Which of 15 crystals of space group I4/mmm that contain bromine reaches a band gap of 0.639 eV, within 0.100 eV? To answer this, I computed the band gap of one candidate at a time with PBEsol in GPAW.

The mean atomic mass of each candidate is already known and is listed in the table below.

<table>
<tr><th>candidate</th><th>mean atomic mass (u)</th></tr>
<tr><td>Au3IBr2</td><td>146</td></tr>
<tr><td>Cs2BaSnBr2Cl4</td><td>82</td></tr>
<tr><td>Ag3IBr2</td><td>102</td></tr>
<tr><td>Na4Li2CdBr8</td><td>57</td></tr>
<tr><td>Li3BrCl2</td><td>29</td></tr>
<tr><td>CsBrF</td><td>77</td></tr>
<tr><td>Cs2SnPbBr2Cl4</td><td>89</td></tr>
<tr><td>Cs2Pb2BrCl5</td><td>94</td></tr>
<tr><td>Cs2GeSnBr2Cl4</td><td>76</td></tr>
<tr><td>Cs2AlInBr4Cl2</td><td>80</td></tr>
<tr><td>Rb3CrBr6</td><td>79</td></tr>
<tr><td>Cd3Br4F2</td><td>77</td></tr>
<tr><td>Cs2SnPbBr4Cl2</td><td>98</td></tr>
<tr><td>Cs2Cd2Br5Cl</td><td>93</td></tr>
<tr><td>Cs2AuBr4</td><td>112</td></tr>
</table>

Earlier results for crystals of space group I4/mmm that contain bromine show that those with a higher mean atomic mass mostly have a smaller band gap. I used this trend to guide the choice of candidates. The first candidate was Au3IBr2, for which I obtained a band gap of 0.000 eV. The value falls short of the target. I therefore chose a candidate with a lower mean atomic mass, namely Cs2AuBr4 (112 u), and obtained 0.000 eV. This is too low, so I turned to a crystal with a lower mean atomic mass: Ag3IBr2, whose mean atomic mass is 102 u. It gave 0.397 eV. With the result too low, I selected Cs2SnPbBr4Cl2, which has a lower mean atomic mass of 98 u. It yielded 0.765 eV. The search did not yield a crystal with the target value of 0.639 eV. From the trend in my results and the rule I followed, the mean atomic mass of such a crystal should lie between 98 u and 102 u, but no candidate that I have not yet computed falls there. The closest was Cs2SnPbBr4Cl2, with 0.765 eV.